The mean nearest-neighbour distance of Na2S (antifluorite) is to be brought to 2.8529 Å, within 0.0020 Å, by choosing the biaxial strain in the (001) plane. The calculations use GPAW with PBE. Calculations can be done at -1.6, -0.8, 0, +0.8 and +1.6 % and at no other setting.

The first run, at 0 %, gives 2.8410 Å.

It is known that stretching a crystal usually moves its atoms apart. With the current value too low, the search continues at +1.6 %, which yields 2.8630 Å.

The last two runs, joined by a straight line, point to about +0.87 %. At +0.8 %, the nearest setting available, the result is 2.8519 Å.

The result lies close enough to 2.8529 Å, so the search stops after three runs.